Locating a crystal of a given elastic constant C11 among crystals of four elements

Using PET-OMat-S in UPET 0.3.1, we calculate the elastic constant C11 of 12 crystals of four elements one by one until one reaches 302.10 GPa within 10.00 GPa.

Each candidate already has a calculated mean nearest-neighbour distance, shown in the table.

| candidate | mean nearest-neighbour distance (Å) |
|---|---|
| TiNbCo8W2 (P3m1) | 2.459 |
| Ba2ScAsC (P-6m2) | 2.808 |
| LaZnNi2Si (I4mm) | 2.490 |
| ZrHfAl3C4 (P-6m2) | 2.108 |
| Mn2CoNi12Pt (I4/mmm) | 2.498 |
| Ta4AlGeC2 (P-6m2) | 2.341 |
| ZrCr3CN3 (P3m1) | 2.064 |
| Ba2TaAlO6 (P4/mmm) | 2.154 |
| KCrCuN2 (P-4m2) | 2.153 |
| Al3Co3CuPt (P4mm) | 2.480 |
| LiGa2CuTe4 (I-42m) | 2.628 |
| HfNbWC3 (P3m1) | 2.234 |

Earlier work on crystals of four elements shows the elastic constant C11 mostly falling as the mean nearest-neighbour distance rises, so candidates with a larger mean nearest-neighbour distance are expected to have a lower elastic constant C11.

1. The first candidate is Al3Co3CuPt, and its elastic constant C11 comes out as 230.88 GPa.
2. The result falls short of the target. We therefore pick Ta4AlGeC2, whose mean nearest-neighbour distance is smaller at 2.341 Å, and obtain 308.84 GPa.

With this result the search finds its crystal and stops after two runs.